This search asks which of 9 crystals that contain tantalum has a formation energy of −3.02 eV/atom, within 0.10 eV/atom. We calculate the formation energy with r2SCAN in VASP, one candidate at a time. Earlier calculations give the mean nearest-neighbour distance of each candidate, listed below.

```
candidate	structure	mean nearest-neighbour distance (Å)
TaVCN	R-3m	2.1151
HfTaNb2O8	Pmmm	2.0333
TaNbV4N6	Amm2	2.0874
TaNb3Bi2As2	Pmm2	2.7084
HfTaWN3	P3m1	2.1954
Sr2TaRuO6	P4/mmm	2.1192
TaWSiGe	Pmm2	2.5627
Ta5NbN6	P-62m	2.0866
TaNbP2	R-3m	2.5230
```

Earlier results for crystals that contain tantalum show that those with a larger mean nearest-neighbour distance mostly have a higher formation energy. This guides the choice among the candidates. First, we calculate TaNbV4N6 and obtain −1.27 eV/atom. Too high, so we choose HfTaNb2O8, whose mean nearest-neighbour distance is smaller at 2.0333 Å. Its result is −3.04 eV/atom. The result falls within the tolerance of the target, so this crystal is the one sought, found after two runs.